Determination of the pressure that yields a prescribed density in Cd3Te2Se (P3m1)

For Cd3Te2Se (P3m1), the pressure giving a density of 6.241 g/cm³ within 0.030 g/cm³ is searched for, using PBE+D3 as implemented in CP2K. The settings considered here are restricted to 0, 1.5, 3, 4.5 and 6 GPa.

An initial run is made at 0 GPa and results in 5.612 g/cm³. It is known that pressure raises the density. With the current value too low, the calculation was therefore repeated at 1.5 GPa, which yielded 5.799 g/cm³. From a straight line through the two most recent results, the target is expected at about 5.0 GPa. The run is made at 4.5 GPa, the nearest available setting, and gives 6.121 g/cm³. A linear estimate from the last two runs places the target near 5.6 GPa. The closest setting available is 6 GPa, and it yields 6.261 g/cm³. This lies within the tolerance, and the search was concluded after four runs.